Crystals of the CsCl type that contain silicon selected by their Fermi velocity

We ask which of 11 crystals of the CsCl type that contain silicon has a Fermi velocity of 8.56 ×10⁵ m/s, within 0.30 ×10⁵ m/s. The Fermi velocity is calculated with PBE in VASP, one candidate at a time.

Earlier calculations provide the mean nearest-neighbour distance for all of the candidates, summarised in the table that follows.

```
candidate,mean nearest-neighbour distance (Å)
FeSi,2.390
PtSi,2.665
OsSi,2.564
CrSi,2.498
PdSi,2.653
InSi,3.025
NiSi,2.456
YSi,3.062
SiPb,3.151
MoSi,2.638
MnSi,2.421
```

For crystals of the CsCl type that contain silicon, earlier results indicate that the Fermi velocity is mostly higher where the mean nearest-neighbour distance is larger. This relation helps in choosing which candidate to try.

1. Starting with MoSi, we obtain a Fermi velocity of 4.42 ×10⁵ m/s.
2. Being below the target, this result leads us to InSi, which has a larger mean nearest-neighbour distance of 3.025 Å. The calculation returns 12.95 ×10⁵ m/s.
3. Since the value is too high, we move to a crystal with a smaller mean nearest-neighbour distance, namely PtSi at 2.665 Å. Its result is 9.17 ×10⁵ m/s.
4. Being above the target, this result leads us to PdSi, which has a smaller mean nearest-neighbour distance of 2.653 Å. The calculation returns 8.60 ×10⁵ m/s.

The search thus ends with this crystal, which matches the target of 8.56 ×10⁵ m/s within the tolerance. In total it took four runs.